Search over biaxial strain in the (100) plane for a target volume per atom in GeS2 (I-42d)

We want to know the biaxial strain in the (100) plane at which GeS2 (I-42d) has a volume per atom of 25.7 Å³, to within 0.1 Å³. The runs below were done with MACE-MPA-0 in MACE. Calculations are available only at the following settings: -1, 0, +1 and +2 %.

The first run, at +2 %, gives 26.1 Å³.

We know that stretching a crystal usually gives it more volume. With the value too high, the next run uses +1 % and gives 25.7 Å³. The result lies within the tolerance, and no further runs are needed.